**Finding a crystal with the right effective electron mass among crystals that contain calcium**

Which of 13 crystals that contain calcium has an effective electron mass of 0.70 mₑ, within 0.03 mₑ? We calculate the effective electron mass with PBE in VASP, one candidate at a time.

Here is the band gap for each candidate, as found in earlier calculations.

\begin{tabular}{lr}
\hline
candidate & band gap (eV) \\
\hline
CaZnTe2 (R-3m) & 0.36 \\
Ca2ZrTiO6 (C2/m) & 2.76 \\
Ca8BiSb3O2 (Amm2) & 0.91 \\
CaRh2O4 (spinel) & 1.20 \\
CaSc2ZrO6 (R32) & 3.15 \\
CaCdPCl (P-6m2) & 0.33 \\
CaSnBi2O6 (R-3) & 2.74 \\
BaCaZrTiO6 (F-43m) & 2.38 \\
CaZrO3 (P4mm) & 3.51 \\
CaPb2TeO6 (Fm-3m) & 2.46 \\
K2CaZrO4 (F-43m) & 1.55 \\
CaNb2Sn3O9 (P-3m1) & 2.13 \\
SrCaHf2O6 (Pmm2) & 3.70 \\
\hline
\end{tabular}

Earlier results tell us something helpful about crystals that contain calcium: those with a larger band gap mostly have a larger effective electron mass. We let this guide the search. To begin, we take BaCaZrTiO6, which gives 0.63 mₑ. The result is below the target. Following the rule of thumb, we move to a larger band gap and choose CaSnBi2O6 (2.74 eV), which gives 0.57 mₑ. With CaSnBi2O6, the search moved away from the target despite the rule of thumb. The band gap does not decide everything, and we continue. To bring the value up toward the target, we try CaZrO3, with a larger band gap of 3.51 eV. The result is 0.69 mₑ. This lies within the tolerance, so the search ends with this crystal.